This entry records a search among 12 crystals of space group P2/m for a transverse speed of sound of 4.980 km/s, within 0.080 km/s. I run SevenNet-l3i5 in SevenNet for one candidate at a time.

Below are the candidates with their known mean atomic mass.

| candidate | mean atomic mass (u) |
|---|---|
| FeCo2Ni | 58 |
| FeCoNiPd | 70 |
| FeNiPt2 | 126 |
| Sc2AlInN4 | 36 |
| MnCoB8 | 20 |
| CoNiPt2 | 127 |
| CoCuAu2Sn4 | 124 |
| FeCo2Pt | 92 |
| CsLuSeS | 105 |
| Fe2NiIr | 91 |
| FeCo2Pd | 70 |
| Sn6Se5S | 95 |

For crystals of space group P2/m, earlier results suggest that the transverse speed of sound is mostly lower when the mean atomic mass is higher. I pick the next candidate with this in mind. For Sn6Se5S, the first candidate, I get 1.931 km/s. The result is too low. Next is MnCoB8, whose mean atomic mass is lower at 20 u, and it gives 5.005 km/s. The result is close enough to 4.980 km/s, which makes this the crystal I was after.